# Screening point defects in crystals that contain cadmium for a given value of change in volume per atom

Among 16 point defects in crystals that contain cadmium, the aim is to find a crystal with a change in volume per atom of 1.6 %, within 0.2 %. The calculations use PBEsol in VASP and treat one candidate at a time. The table below collects the distance to the site's neighbours of the candidates, as found in earlier calculations.

| candidate | crystal structure | defect | mean distance to neighbours (Å) |
|---|---|---|---|
| ZnCdHgSe3 | Imm2 | Bi-doped, cell of 30 atoms | 2.8396 |
| Cd2SnO4 | Pbam | Bi-doped, cell of 28 atoms | 2.2069 |
| MgCd3S4 | P2_1/m | P-doped, cell of 32 atoms | 2.6769 |
| Zn4CdSe5 | R3m | 6.67% Sb | 2.5623 |
| MgCdO2 | P-4m2 | Al-doped, cell of 32 atoms | 1.8032 |
| MgCdSn2O6 | R3 | 12.5% In | 2.1833 |
| Zn3Cd3SeS5 | P3m1 | P-doped, cell of 36 atoms | 2.4645 |
| ZnCd2HgSe3S | Pm | As-doped, cell of 32 atoms | 2.5216 |
| MgCd2SeS2 | Cm | Br-doped, −2.4% biaxial strain in the (11-20) plane, cell of 24 atoms | 2.7623 |
| Cr2CdS4 | spinel | Al-doped, cell of 28 atoms | 2.3036 |
| ZnCd4Se2S3 | R3m | 8.33% Al | 2.3028 |
| MgCd3Se2S2 | Cmm2 | Cu-doped, cell of 32 atoms | 2.3421 |
| ZnCdTe2 | P3m1 | Bi-doped, cell of 36 atoms | 3.0152 |
| ZnCdTeSe | Pmm2 | 25% Bi | 2.7229 |
| Cd2TeSe | Pmn2_1 | 25% Bi | 2.8272 |
| MgZn2CdS4 | P3m1 | 6.25% P | 2.4196 |

In earlier results for point defects in crystals that contain cadmium, a larger change in volume per atom is mostly found together with a larger distance to the site's neighbours. This helps in picking the next candidate.

1. P-doped Zn3Cd3SeS5 is calculated first. Its change in volume per atom is -0.1 %.
2. With the value too low, a candidate with a larger distance to the site's neighbours follows. Cd2TeSe with 25% Bi, whose distance to the site's neighbours is 2.8272 Å, gives 0.3 %.
3. This is below the target, and Bi-doped ZnCdTe2 is chosen next for its larger distance to the site's neighbours of 3.0152 Å. It yields 1.6 %.

The crystal therefore meets the condition, and no further candidates need to be checked.